Tuning the volume per atom of CsAgO (I4/mmm) by share of Cs replaced by K

This search finds the share of Cs replaced by K for which CsAgO (I4/mmm) reaches a volume per atom of 23.7 Å³, with a tolerance of 0.3 Å³. Runs use PBEsol in GPAW 26.7.0. Runs are possible only at 0, 25, 50, 75 and 100 %.

A first calculation at 0 % yields 26.3 Å³.

The first run already used a setting at the end of the range, and its value came out too high. That leaves only the settings on one side of it, so the next run uses 50 %. It gives 24.2 Å³.

The last step went the right way but not far enough. The next run, at 75 %, gives 22.9 Å³.

Look at 50 % and 75 %. No other setting lies between them. The target of 23.7 Å³ falls between their results. But both results miss the tolerance. So the search ends with 50 % as the closest, at 24.2 Å³. Drawing a straight line between the two results gives about 60 %.